Selecting a crystal by work function from a set of films that contain silicon

We want to find, among 8 films that contain silicon, a crystal with a work function of 5.080 eV, allowing 0.040 eV either way. The work function is calculated one candidate after another with LDA in CP2K 2026.2.

From earlier calculations we have the mean nearest-neighbour distance for each candidate. These values are shown below.

```
candidate       crystal structure                     film  mean nearest-neighbour distance (Å)
Ti2SiGe(100)                 C2/m                    6.5 Å                                2.585
Ti5Cu2Si3(010)                  –   9 Å, Cu at the surface                                2.428
SiGe2C(11-20)                P3m1                    5.3 Å                                2.024
AlNi4Si3(001)                   –  11 Å, Al at the surface                                2.245
Ni2SiGe(010)               P2_1/m                    6.7 Å                                2.244
VSi2(0001)                 P6_222                    4.2 Å                                2.414
SiC(10-10)              NiAs type                    9.9 Å                                1.969
TiSi2(001)                   Fddd                    6.4 Å                                2.508
```

For films that contain silicon, earlier results indicate that mean nearest-neighbour distance and work function mostly run against each other. A larger mean nearest-neighbour distance tends to mean a smaller value of work function, and we let this steer the search. For SiC(10-10), our first candidate, the result is 6.140 eV. The value lies above the target, so the next candidate should have a larger mean nearest-neighbour distance. We take AlNi4Si3(001), with 2.245 Å, and obtain 3.979 eV. This is too low, so we turn to a crystal with a smaller mean nearest-neighbour distance: SiGe2C(11-20), whose mean nearest-neighbour distance is 2.024 Å. It gives 4.971 eV. We now check whether any candidate remains worth computing. The results collected so far, interpreted through the rule that guided the search, indicate that the wanted crystal has a mean nearest-neighbour distance between 1.969 Å and 2.024 Å. Among the untried candidates there is none with a mean nearest-neighbour distance in that range, so the search for 5.080 eV ends here after three runs. The closest value we reached was 4.971 eV, belonging to SiGe2C(11-20).